For Mo2Se3S (single layer), I searched for the biaxial strain in its plane that gives a band gap of 1.388 eV within 0.020 eV, using PBE in GPAW 26.7.0. Geometries come from an earlier relaxation with r2SCAN. The setting can only take the values -1.5, -0.75, 0, +0.75 and +1.5 %.

A first run at +0.75 % yields 1.331 eV. Below the target, and one run cannot tell which way to move. At +1.5 %: 1.181 eV. Reversing direction to -0.75 % gives 1.525 eV. A straight-line estimate through the last two runs gives about +0.15 %. Running the nearest setting, 0 %, yields 1.455 eV. Neither 0 % nor +0.75 % gets within the tolerance, although the two are neighbours and their results enclose 1.388 eV. Closest: +0.75 % (1.331 eV). If the value varied linearly between them, the target would be reached at about +0.41 %.